The target is a mean nearest-neighbour distance of 2.445 Å ± 0.002 Å for Si2Ge3Sn (Cc). The biaxial strain in the (001) plane is varied and each setting is evaluated with PBE in VASP. Calculations are available only at the following settings: -1.5, -0.75, 0, +0.75 and +1.5 %.

The first setting, +0.75 %, yields 2.467 Å. It is known that stretching a crystal usually moves its atoms apart. As the value so far is too high, the search moves to 0 %, which gives 2.457 Å. Taking the last two results as linear gives about -0.90 % for the target. The nearest available setting is -0.75 %, with 2.446 Å. This meets the target of 2.445 Å within tolerance, and the search stops.